We want to find the biaxial strain in the (0001) plane at which PtSnSeS3 (P3m1) has a volume per atom of 21.07 Å³, within 0.03 Å³. The runs are done with PBE+D3(BJ), using VASP. The calculations are limited to a fixed set of settings, namely -0.8, 0, +0.8 and +1.6 %, and no values in between are available.

The first calculation is done at 0 %. It gives 21.17 Å³.

The value so far is too high. Since stretching a crystal usually gives it more volume, the next setting should lie on the side this indicates, and so we take −0.8 %, which gives 21.00 Å³.

No setting delivers a result within the tolerance. The target of 21.07 Å³ is bracketed by the adjacent settings −0.8 % and 0 %, but neither one is close enough. We therefore report −0.8 %, with 21.00 Å³, as the nearest, and note that a linear estimate puts the target at about −0.47 %.